## Search over pressure for a target lattice parameter b of ZrTaSiGe (Pmm2)

The question addressed is at which pressure the lattice parameter b of ZrTaSiGe (Pmm2) reaches 7.599 Å, within 0.009 Å. This is answered by PBE calculations in GPAW. Calculations can be carried out only at the following settings: 0, 4, 8 and 16 GPa.

A first run was made at 0 GPa, giving 7.707 Å. With the value so far being too high, the search is moved towards 8 GPa, because pressure usually shortens the lattice parameters. This run gives 7.598 Å.

The value is accepted, since it falls within the tolerance of the target. The search ends after two runs. Interpolation between the runs places the exact value of 7.599 Å at about 7.93 GPa.